We look for the pressure at which NiPd2PtSi4 (Pm) has a change in volume per atom of −1.819 %. A difference of 0.100 % is allowed. The runs use PBE in SIESTA. The available settings are 1.5, 3, 4.5 and 6 GPa. Runs at any other setting are not possible.

At 6 GPa, the first run gives −3.482 %. We started at an extreme setting. The value there is too low. This leaves settings on one side only. Next comes 3 GPa, with a result of −1.814 %.

That is within the tolerance, so the search stops here. To hit −1.819 % exactly, the setting would be about 3.01 GPa, interpolated between the runs.